At which pressure does the volume per atom of TaSi (P6_3/mmc) come to 20.23 Å³, within 0.03 Å³? We answered this with MACE-MPA-0 calculations in MACE. Only 0, 1.5, 3 and 4.5 GPa are available as settings for the runs.

Starting at 0 GPa, we obtain 20.86 Å³.

It is known that pressure lowers the volume per atom. The result so far was too high, so the next setting was 1.5 GPa. This gave 20.65 Å³.

From a straight line through the last two results, the target lies at about 4.5 GPa. At 4.5 GPa, the closest setting, the value is 20.24 Å³.

This lies within the tolerance, which ends the search after three runs.

The table summarizes the runs described above in chronological order.

```
pressure (GPa)  volume per atom (Å³)
0                              20.86
1.5                            20.65
4.5                            20.24
```